This brief records a search among 12 crystals of the 2H-MoS2 type for a lattice parameter a of 3.572 Å (tolerance 0.040 Å). Each candidate is calculated in turn with the unnamed code at the PBE+D3(BJ) level.

The mean atomic mass of each candidate is already known and is listed below.

| candidate | mean atomic mass (u) |
|---|---|
| WS2 | 83 |
| WSe2 | 114 |
| SnS2 | 61 |
| SiS2 | 31 |
| SnSe2 | 92 |
| HgI2 | 151 |
| MoSe2 | 85 |
| PbI2 | 154 |
| GeS2 | 46 |
| MoS2 | 53 |
| PtSe2 | 118 |
| MoTe2 | 117 |

The selection is guided by a trend seen in earlier results for crystals of the 2H-MoS2 type: those with a higher mean atomic mass tend to have a larger lattice parameter a. The search starts with GeS2, and the result is 3.427 Å. The last value being too low, SnS2 follows, with a higher mean atomic mass of 61 u. It returns 3.589 Å. Since the value is sufficiently close to the target of 3.572 Å, this is the crystal that was being looked for. The search required two runs.